The task is to find the strain along [11-20] under uniaxial stress at which SiGe11 (P3m1) has a mean nearest-neighbour distance of 2.4296 Å, within 0.0006 Å. The calculations are carried out with Tersoff in LAMMPS. The runs are restricted to -1.5, -0.75, 0, +0.75 and +1.5 %, and no other settings can be used.

The first calculation is made at +1.5 % and gives 2.4366 Å. The value so far is too high. Since stretching a crystal usually moves its atoms apart, the next setting should be +0.75 %, which gives 2.4360 Å. The last step went in the right direction but not far enough, so the next run is at 0 %. It gives 2.4353 Å. The direction was right but the step too short, so we continue to −0.75 %, which gives 2.4296 Å. As this falls within the tolerance, we stop the search, having made four runs in total.